### Which biaxial strain in the (0001) plane gives Cd2TeSe (R3m) the wanted strain normal to the plane?

For Cd2TeSe (R3m), the task is to find the biaxial strain in the (0001) plane at which the strain normal to the plane comes to 2.8 %, give or take 0.3 %. The runs were done with PBEsol in VASP 6.6.1. Keep in mind that we can only run the calculations at -3, -1.5, +1.5 and +3 %, so the answer has to be one of those settings.

Starting at +3 %, the value is -2.5 %.

The current result is too low, and a crystal that is stretched in a plane usually gets thinner across it. Putting those two together, the next setting to try was +1.5 %. It gave -1.3 %.

A linear estimate from the last two runs suggests -3.6 %. I ran the nearest available setting, -3 %, and got 2.7 %.

That is within the tolerance, so the search stops here.